At which biaxial strain in the (001) plane does SiGe (zinc blende) have a Poisson's ratio of 0.219, within 0.001? To be answered by PBEsol calculations in Quantum ESPRESSO 7.5. Runs are available only at -1.5, -1, -0.5 and 0 %.

Start at −1.5 %. Result: 0.230. Result of the first run is above the target. That run already sat at the limit of the range, so the search can only move one way. −0.5 % gives 0.219. The result is close enough to 0.219. Search ends.